# Adjusting the lattice parameter c of CrTe (NiAs type) by varying the share of Te replaced by Br

Target: a lattice parameter c of 6.50 Å for CrTe (NiAs type), within 0.01 Å, reached by adjusting the share of Te replaced by Br. Method: r2SCAN, in the unnamed code. The possible settings for a run are limited to 0, 5.56, 8.33 and 16.67 %, so the answer has to be found among these values.

The first run, at 0 %, gives 6.44 Å.

At the outer end of the range, the first run fell short of the target. This leaves one direction open, and the protocol continues with 8.33 %. The value obtained there is 6.47 Å.

A linear estimate from the last two points puts the target near 16.7 %, so the run is made at 16.67 %, the closest setting available, and gives 6.50 Å.

This value satisfies the tolerance, so the protocol stops at this point.